The band gap of Si2GeSnO8 (Immm) as a function of strain along [100] under uniaxial stress: locating a target value

We look for the strain along [100] under uniaxial stress that brings the band gap of Si2GeSnO8 (Immm) to 3.37 eV, allowing a tolerance of 0.02 eV. The calculations use LAK in VASP 6.6.1. Since calculations could be done at -2, -1, 0, +1 and +2 % only, the question must be answered among these values.

A first calculation at 0 % yields 3.44 eV.

This is too high, and a single run does not tell us which way to move, so a second run is made at +1 %. It gives 3.36 eV.

That is close enough to 3.37 eV, and the search stops after two runs.